Using VASP 6.6.1 with PBEsol, we change the pressure for SrZn2P2 (P-3m1) until its mean nearest-neighbour distance lies within 0.01 Å of 2.49 Å. The available settings are 0, 3, 6 and 12 GPa, and no others.

The first run, at 12 GPa, gives 2.45 Å. So far the result is too low, and pressure usually brings the atoms closer together. The search therefore moves to 3 GPa and obtains 2.52 Å.

A straight line through the last two runs reaches the target near 6.9 GPa. The nearest available setting is 6 GPa, which gives 2.49 Å. The result is close enough to 2.49 Å, and the search ends here.